### Finding the thickness of a film with (0001) faces at which SiO2 (P3_221) reaches a target mean nearest-neighbour distance

Which thickness of a film with (0001) faces gives SiO2 (P3_221) a mean nearest-neighbour distance of 1.5669 Å, allowing 0.0010 Å? The answer comes from calculations with PET-MAD-S 1.6, run in UPET 0.3.1. Runs can only be done at 5.5, 7.3, 9.1 and 10.9 Å. Nothing in between is available.

We start at 7.3 Å and obtain 1.5777 Å. Too high so far, and one run alone gives no direction. At 10.9 Å, the second run yields 1.5891 Å.

Since the last step led away from the target, we go to the other side, to 5.5 Å, and obtain 1.5670 Å. That is close enough to the target of 1.5669 Å, so the search stops here after three runs.